# Pressure as a route to a target volume per atom in AlGaB2N4 (P3m1)

At what pressure does the volume per atom of AlGaB2N4 (P3m1) reach 9.227 Å³ within 0.050 Å³? Runs with revPBE+D3(BJ) in CP2K settle this. Calculations are available only at 0, 2, 4 and 8 GPa, so the answer must be chosen from these settings.

The first run, at 2 GPa, gives 9.481 Å³. Because pressure lowers the volume per atom, a value that is too high calls for a move to 8 GPa. That setting gives 8.910 Å³. A straight line through the last two runs reaches the target near 4.7 GPa. The nearest available setting, 4 GPa, gives 9.227 Å³. This meets the target of 9.227 Å³ within the tolerance, and no further runs are needed.